Which of 12 crystals of four elements has an elastic constant C12 of 54 GPa, within 6 GPa? The elastic constant C12 is calculated with PET-MAD-S 1.6 in UPET, one candidate at a time.

From earlier calculations, the candidates have the following mean nearest-neighbour distances.

```json
[
  {"candidate": "AlGaIn2O6", "structure": "R3", "mean nearest-neighbour distance (Å)": 1.975},
  {"candidate": "Al2Ga2B3As7", "structure": "I-4m2", "mean nearest-neighbour distance (Å)": 2.254},
  {"candidate": "ZnBeSn2As4", "structure": "I-4", "mean nearest-neighbour distance (Å)": 2.392},
  {"candidate": "Cu2GeSbP", "structure": "P4mm", "mean nearest-neighbour distance (Å)": 2.525},
  {"candidate": "Ga3In2SbAs4", "structure": "R3m", "mean nearest-neighbour distance (Å)": 2.526},
  {"candidate": "Cu2HgSiSe4", "structure": "I-4", "mean nearest-neighbour distance (Å)": 2.387},
  {"candidate": "YSc2Al2N5", "structure": "R-3m", "mean nearest-neighbour distance (Å)": 2.173},
  {"candidate": "Na2TlBC2", "structure": "P-6m2", "mean nearest-neighbour distance (Å)": 2.245},
  {"candidate": "Al4SbAsP2", "structure": "R3m", "mean nearest-neighbour distance (Å)": 2.429},
  {"candidate": "SrCuAgSi", "structure": "R3m", "mean nearest-neighbour distance (Å)": 2.693},
  {"candidate": "Al3GaIn2N6", "structure": "P3m1", "mean nearest-neighbour distance (Å)": 1.936},
  {"candidate": "AlGaBN3", "structure": "P3m1", "mean nearest-neighbour distance (Å)": 1.732}
]
```

The choice is guided by earlier results for crystals of four elements: a larger mean nearest-neighbour distance mostly means a lower elastic constant C12.

The first candidate is AlGaIn2O6, with an elastic constant C12 of 170 GPa. The result is too high. Cu2HgSiSe4, with the larger mean nearest-neighbour distance of 2.387 Å, follows and gives 52 GPa. This crystal is therefore the answer, found after two runs.